**Screening crystals of space group P6_3/mmc by maximum zone-centre phonon frequency without LO shift**

There are 14 crystals of space group P6_3/mmc to choose from, and the aim is a maximum zone-centre phonon frequency without LO shift of 421.6 cm⁻¹, within 10.0 cm⁻¹. Each candidate's maximum zone-centre phonon frequency without LO shift is computed separately at the PET-OMat-S level in UPET 0.3.1.

Earlier calculations give the bulk modulus of each candidate, as listed in the table below.

| candidate | bulk modulus (GPa) |
|---|---|
| ScCr2 | 130.43 |
| ScN | 153.42 |
| YCdGe | 64.60 |
| MgWN2 | 258.24 |
| Ni2Mo | 231.55 |
| Au | 132.21 |
| Mg3Sn | 41.57 |
| Zr2HfC | 112.14 |
| Ta2GaFe3 | 192.85 |
| HfCu3 | 129.32 |
| LiErTa | 66.10 |
| YMgGe | 62.25 |
| Al3Rh | 130.58 |
| RuMoN2 | 284.69 |

The choice is guided by earlier results for crystals of space group P6_3/mmc, in which the maximum zone-centre phonon frequency without LO shift is mostly higher where the bulk modulus is higher.

First in line is Mg3Sn, with a calculated maximum zone-centre phonon frequency without LO shift of 239.8 cm⁻¹. The value lies below the target, and HfCu3, whose bulk modulus of 129.32 GPa is higher, is tried next. The result is 207.0 cm⁻¹. The result for HfCu3 has moved away from the target, contrary to the rule of thumb, so the bulk modulus is evidently not all that matters. The search continues nonetheless. As the result falls short of the target, the next candidate should have a higher bulk modulus. Ni2Mo, with 231.55 GPa, yields 417.2 cm⁻¹. This is the crystal that was looked for, and no further candidates need be examined.